Search over the biaxial strain in the (10-10) plane for a specified in-plane stress in LiNbO2 (P6_3/mmc)

This workflow searches for the biaxial strain in the (10-10) plane that brings the in-plane stress of LiNbO2 (P6_3/mmc) to -4.331 GPa (tolerance 0.700 GPa). Each run is an r2SCAN calculation in the unnamed plane-wave code. Runs are possible at -2, -1, +1 and +2 % and at no other setting.

At +1 %, the initial run yields 3.508 GPa. At this point the result is too high. It is known that more stretching needs more tensile stress, so the search moves to -2 %, obtaining -8.098 GPa. A straight line through the last two runs reaches the target at about -1.0 %. The nearest available setting is -1 %, which gives -3.861 GPa. This lies within the tolerance, so the search ends.

A complete list of the runs, in chronological order, is given below.

| strain (%) | in-plane stress (GPa) |
|---|---|
| 1 | 3.508 |
| -2 | -8.098 |
| -1 | -3.861 |